The question was which of 11 crystals of space group P3m1 has a Young's modulus of 144.2 GPa, within 10.0 GPa. I calculated the Young's modulus one candidate at a time with PET-OMAD-S in UPET.

The table below collects the volume per atom of the candidates from earlier calculations.

| candidate | volume per atom (Å³) |
|---|---|
| TaWN | 12.570 |
| Ga3BiSbP | 26.469 |
| Sc3GaIn4N8 | 14.462 |
| ZrNb3Mo2N6 | 10.582 |
| AlWAsC | 16.057 |
| Y2AlInN4 | 15.393 |
| TaGaC2 | 13.381 |
| In8Sb4As3P | 30.962 |
| ZrTa4WC6 | 11.067 |
| Al4Ga2As3N3 | 16.148 |
| Zn3BeSeS3 | 18.659 |

The guide here was a trend from earlier results for crystals of space group P3m1, in which a larger volume per atom mostly comes with a lower Young's modulus.

I started with Y2AlInN4, which gave 83.4 GPa.

The value was below the target. Going to a smaller volume per atom meant TaWN, at 12.570 Å³, which gave 247.2 GPa.

The last two results, joined by a straight line, point to a volume per atom of about 14.345 Å³. Among those left, Sc3GaIn4N8 is closest with 14.462 Å³. Its result was 135.6 GPa.

That matches the target of 144.2 GPa, so the search among the crystals ended here after three runs.